The question considered here is which pressure gives Si5Ge (P2/m) a maximum zone-centre phonon frequency without LO shift of 518.3 cm⁻¹, to within 0.8 cm⁻¹. It is answered with PBEsol calculations carried out in VASP 6.6.1. The set of settings at which calculations were possible is limited to 0, 1, 2 and 3 GPa.

The first calculation, at 0 GPa, gives 502.1 cm⁻¹. A value that is too low at an extreme setting leaves only one direction open. Accordingly, 1 GPa was examined next, and it gave 507.8 cm⁻¹. A straight line through the last two results reaches the target at about 2.8 GPa. The nearest available setting is 3 GPa, which gives 518.8 cm⁻¹. This meets the target: at 3 GPa, the value is 518.8 cm⁻¹.